Target mean nearest-neighbour distance for Co2SiO4 (spinel): scan of pressure

Calculations with rigid-ion Morse in LAMMPS 22 Jul 2025 determine the pressure that brings the mean nearest-neighbour distance of Co2SiO4 (spinel) to 1.760 Å within 0.001 Å. Calculations can be run at 0, 4, 8 and 12 GPa and at no other settings.

Run 1 at 0 GPa: 1.770 Å. The value so far is too high. Since pressure usually brings the atoms closer together, the next setting is 4 GPa, which gives 1.760 Å. That matches 1.760 Å within tolerance, and the search stops here, after two runs.